Goal: the biaxial strain in the (001) plane at which Zn3Hg2Te5 (I-4m2) has a density of 6.633 g/cm³, within 0.010 g/cm³. Calculations with PBEsol in VASP. Settings other than -3, -1.5, 0, +1.5 and +3 % cannot be run.

Start at 0 %, giving 6.728 g/cm³. Stretching a crystal usually lowers its density. With the value too high, this points to +1.5 %, which gives 6.655 g/cm³. Moving further the same way, to +3 %: 6.593 g/cm³. No match. The target of 6.633 g/cm³ sits between the results for the adjacent settings +1.5 % and +3 %, both outside tolerance. +1.5 % is closest with 6.655 g/cm³. A straight line between the two results meets the target at roughly +2.0 %.